Searching crystals of four elements for a chosen effective electron mass

Here we look for a crystal with an effective electron mass of 0.141 mₑ, within 0.020 mₑ, among 11 crystals of four elements. One candidate at a time is calculated with PBE+D3(BJ) using CP2K. Before these calculations, the crystal structures had been relaxed with PBE. From earlier calculations we already know the band gap of each candidate. The table lists them.

| candidate | band gap (eV) |
|---|---|
| Ca2MgZn3O6 (R3) | 1.708 |
| Al3Ga2AsP4 (R3m) | 1.238 |
| Al8GaInSb10 (Cm) | 0.760 |
| Li2GaInO4 (C222_1) | 2.310 |
| Zn3CdTe2Se2 (Cmm2) | 0.616 |
| Na7AgB4O10 (P1) | 2.689 |
| CsKSnCl6 (F-43m) | 2.473 |
| Al2GaInS6 (R3) | 1.155 |
| AlGaCu2Te4 (I-4) | 0.397 |
| Mg3CdTe2Se2 (Cmm2) | 1.309 |
| Al2GaAsN2 (P2_1) | 1.992 |

Among crystals of four elements, those with a larger band gap have mostly shown a larger effective electron mass in earlier results. That rule guides the choice here.

The first candidate is Na7AgB4O10, and its effective electron mass comes out as 0.556 mₑ. That is too high, so next is a crystal with a smaller band gap: Al2GaInS6, at 1.155 eV. It gives 0.128 mₑ. This crystal matches the target, which ends the search after two runs.